Search for a prescribed maximum zone-centre phonon frequency without LO shift among crystals that contain cadmium

Among 8 crystals that contain cadmium, we seek one with a maximum zone-centre phonon frequency without LO shift of 250.17 cm⁻¹ ± 30.00 cm⁻¹, computing candidates in turn with MACE-MPA-0 using MACE.

From earlier calculations, the candidates have the following volumes per atom:

```
candidate    structure  volume per atom (Å³)
CdCoB2            Amm2                11.302
Cd4SiGeO8          I-4                14.718
GaInCd4O6         P2/m                13.586
Ga2CdBi2          Cmmm                27.616
Cd7Sb           P4/mmm                23.588
Ba3CdSn4O12       Pmm2                14.239
Na2CdSiO4       C222_1                14.799
Ba2CdOsC6        Fm-3m                16.809
```

Earlier results show that crystals that contain cadmium with a larger volume per atom mostly have a lower maximum zone-centre phonon frequency without LO shift. The selection follows this trend.

We start with Na2CdSiO4, whose maximum zone-centre phonon frequency without LO shift comes out as 877.25 cm⁻¹. Too high. A larger volume per atom is needed, so Cd7Sb (volume per atom 23.588 Å³) is calculated, giving 106.26 cm⁻¹. This is too low, so a crystal with a smaller volume per atom follows: Ba2CdOsC6 (16.809 Å³), giving 699.08 cm⁻¹. The search ends without a match. The results so far and the guiding rule place the wanted volume per atom between 16.809 Å³ and 23.588 Å³, but no untried candidate falls in this interval. The closest result is that of Cd7Sb, at 106.26 cm⁻¹.